# Adjusting pressure to reach a set mean nearest-neighbour distance for W5Mo2N7 (P-6m2)

PBEsol calculations in VASP are used to find at which pressure the mean nearest-neighbour distance of W5Mo2N7 (P-6m2) equals 2.164 Å, within 0.001 Å. The accessible settings are limited to 0, 2, 4 and 6 GPa, and no intermediate values can be run.

At 6 GPa, the first run gives 2.155 Å. So far the result is too low, and pressure usually brings the atoms closer together. This points to 4 GPa as the next setting, which yields 2.158 Å. The last two runs, joined by a straight line, put the target near 0.0 GPa. 0 GPa is the closest available setting and gives 2.164 Å. The search is complete, since this value is within the tolerance.